Which of 12 crystals with the zinc-blende structure has a minimum direct gap of 1.4 eV, within 0.1 eV? To find out, I calculated the minimum direct gap with HSE06+D3(BJ) in VASP for one candidate after another. I took the crystal structures as relaxed with PBEsol and did not relax them again. For all candidates the mean atomic mass was known beforehand, as listed here.

```
candidate,mean atomic mass (u)
BeSe,44
AlAs,51
CdTe,120
GaN,42
GaP,50
BAs,43
CdS,72
InP,73
SiSn,73
BeTe,68
AlP,29
ZnS,49
```

Among crystals with the zinc-blende structure, the earlier calculations mostly pair a higher mean atomic mass with a smaller minimum direct gap. I applied this rule only to crystals with the zinc-blende structure when choosing the next candidate.

I calculated AlAs first. The result was 2.8 eV. To bring the value down, I turned to a crystal with a higher mean atomic mass. That was InP, at 73 u, which gave 1.5 eV. That matches the target of 1.4 eV within the tolerance, which makes this crystal the one sought. The search took two runs.